Question: at which thickness of a film with (100) faces does the mean nearest-neighbour distance of TaMo (Cmmm) reach 2.6802 Å, within 0.0020 Å? Answered by calculations with PBEsol in GPAW 26.7.0. Settings that can be run are limited to 6.4, 8, 9.6 and 11.2 Å.

At 6.4 Å the first run gives 2.6319 Å. The starting setting was the end of the available range, and its value was too low. The search can move in one direction only. Next: 9.6 Å, giving 2.6714 Å. Not yet far enough. Continuing in the same direction to 11.2 Å gives 2.6796 Å. That meets the target 2.6802 Å within tolerance. Search stopped after three runs.